This report covers a search for the biaxial strain in the (001) plane that gives Ti6AlNi (Pm-3) a volume per atom of 15.780 Å³ within 0.020 Å³, based on optPBE-vdW calculations in VASP. The search is confined to -1, -0.5, 0, +0.5 and +1 %, since runs are possible at these settings only.

At +1 %, the first calculation yields 16.062 Å³.

Status: the value is too high. It is known that stretching a crystal usually gives it more volume. Setting +0.5 % lies on the side this indicates, and its result is 15.971 Å³.

A straight line through the two latest points meets the target near -0.55 %, so -0.5 % is chosen. Result: 15.793 Å³.

This is within tolerance of the target, and the search ends.